Biaxial strain in the (0001) plane as a handle on the electronic permittivity of LaCl3 (P6_3/m)

For LaCl3 (P6_3/m), the task is to tune the biaxial strain in the (0001) plane until the electronic permittivity is 3.763 to within 0.004. The calculations were done with PBE in VASP. Runs are limited to -2.4, -1.6, -0.8 and 0 %, and no other settings are available.

First run: 0 %, giving 3.737. That first value was too low, and because it came from the setting at the edge of the range, there's just one direction left to try. −1.6 % came next and gave 3.793. Going by a straight line through the previous two points, the target should be near −0.74 %. At −0.8 %, the nearest setting on offer, the result is 3.765. This one is inside the tolerance, which ends the search.